## Notes on share of Si replaced by Ti and the target lattice parameter c of SiO2 (P6_3/mmc)

Goal for SiO2 (P6_3/mmc): find the share of Si replaced by Ti that gives a lattice parameter c of 9.62 Å, to within 0.05 Å. Runs are done in Quantum ESPRESSO 7.5 at the PBEsol level. The available settings are 0, 25, 50, 75 and 100 %, and no others can be run.

First run at 50 %: 9.12 Å. Since the value is too low and the trend is unknown, a test run follows at 25 %: 8.97 Å. The last step went the wrong way. On the other side, at 100 %, the value is 9.62 Å. Close enough to 9.62 Å. Stopped after three runs.

All runs described above are listed below in the order they were made.

| share replaced (%) | c (Å) |
|---|---|
| 50 | 9.12 |
| 25 | 8.97 |
| 100 | 9.62 |